The pressure at which WS2 (P6_3/mmc) attains a chosen band gap

Here the question is at which pressure the band gap of WS2 (P6_3/mmc) comes to 0.82 eV (within 0.01 eV). Calculations with PBE+D3(BJ) in VASP provide the answer. Runs are available at 0, 1, 2 and 3 GPa and at no other settings.

Beginning at 2 GPa, we find 0.76 eV. That falls short of the target. To find out which way the setting should move, we ran a second calculation at 3 GPa, which gives 0.71 eV.

Following a straight line through the two most recent runs, we expect the target around 0.8 GPa. At 1 GPa, the nearest available setting, we obtain 0.82 eV. That result lies within the tolerance, and no further runs were needed. The search took three runs in total.

We list the complete sequence of runs below, from first to last.

```
pressure (GPa)  band gap (eV)
2                        0.76
3                        0.71
1                        0.82
```